**Finding the share of Ga replaced by Al that gives Ga2PN (Pmn2_1) a target mean nearest-neighbour distance**

Question: at which share of Ga replaced by Al does the mean nearest-neighbour distance of Ga2PN (Pmn2_1) reach 2.0854 Å, within 0.0030 Å? Calculations with MACE-MPA-0 in MACE answer it. We can run at 0, 25, 50, 75 and 100 % only.

First run at 75 %: 2.0438 Å.

The result is too low. To find the direction, a second run is made at 50 %, which gives 2.0449 Å.

The last step went the right way but not far enough, so the next run goes further, to 25 %: 2.0835 Å.

The target, 2.0854 Å, is reached within tolerance, so the search ends here after three runs.